Which of 9 films that contain aluminium has a band gap of 0.70 eV, within 0.05 eV? The band gap is calculated for one candidate at a time, with PBE in the unnamed plane-wave code.

Listed below, for each candidate, is the mean nearest-neighbour distance as obtained in earlier calculations.

| candidate | crystal structure | film | mean nearest-neighbour distance (Å) |
|---|---|---|---|
| LiAl3(111) | Cu3Au type | 11.6 Å | 2.8288 |
| Sc3Al2N5(010) | Immm | 8.9 Å | 2.1183 |
| AlFeCo2(110) | – | 8 Å, Al at the surface | 2.4124 |
| ScAlIn2N4(11-20) | – | 7 Å, Al at the surface | 1.9584 |
| Al3Ag(110) | P2/c | 14.3 Å | 2.7744 |
| AlN(11-20) | P6_3/mmc | 8.3 Å | 1.8914 |
| Al3In3Sb2AsP3(10-10) | P31m | 12.6 Å | 2.5059 |
| Ba5LaAl4Si4(010) | – | 10 Å, La at the surface | 2.8618 |
| Al2AsP(11-20) | R3m | 6.0 Å | 2.3941 |

In the earlier results for films that contain aluminium, the band gap was mostly smaller for crystals whose mean nearest-neighbour distance is larger. This trend guided the order in which candidates were examined.

The first candidate is LiAl3(111), and its band gap comes out as 0.00 eV.

The last value lies below the target. Moving to a smaller mean nearest-neighbour distance, Al3In3Sb2AsP3(10-10) (2.5059 Å) is calculated, and 0.68 eV is obtained.

The target 0.70 eV is thereby met, so this crystal was taken as the one looked for.